## Setting the in-plane stress of TlAuSe2 (I-4m2): a search over biaxial strain in the (001) plane

At which biaxial strain in the (001) plane does the in-plane stress of TlAuSe2 (I-4m2) reach -0.325 GPa, within 0.030 GPa? This is answered with r2SCAN calculations in VASP. The available settings are limited to -1, -0.5, +0.5 and +1 %.

First run, at -0.5 %: -0.167 GPa. The last result was too high. Given that more stretching needs more tensile stress, -1 % is chosen next. It yields -0.322 GPa. The target is -0.325 GPa, and this result is within tolerance. The search ends after two runs.